We sought the crystal among 10 crystals of two elements whose Debye temperature is 397 K, within 10 K. The Debye temperature was calculated for one candidate at a time with PET-OMAD-S in UPET.

For each candidate, the mean nearest-neighbour distance has been calculated previously. The values are collected below.

```
candidate	mean nearest-neighbour distance (Å)
AgMo3 (Cu3Au type)	2.791
ZnBe5 (P6/mmm)	2.185
TaPt (Pmma)	2.783
HfAu (P4/nmm)	2.827
SrPb3 (Cu3Au type)	3.496
GaP (wurtzite)	2.352
LaS (rock salt)	2.912
CuIr (P-1)	2.425
NbGe2 (P6_222)	2.658
Ag2Bi (R-3m)	2.891
```

For crystals of two elements, earlier results indicate that the Debye temperature is mostly lower where the mean nearest-neighbour distance is larger. The choice of candidates follows this trend. We started with Ag2Bi, which gave 161 K. To raise the result, the next candidate needed a smaller mean nearest-neighbour distance. CuIr, with 2.425 Å, gave 256 K. The last result fell short of the target. We therefore moved to a smaller mean nearest-neighbour distance and calculated ZnBe5 (2.185 Å), obtaining 805 K. From the last two results, a linear estimate puts the target at a mean nearest-neighbour distance of roughly 2.363 Å. Among those left, GaP is nearest with 2.352 Å. It yielded 398 K. It is therefore the crystal that was looked for. The search required four runs.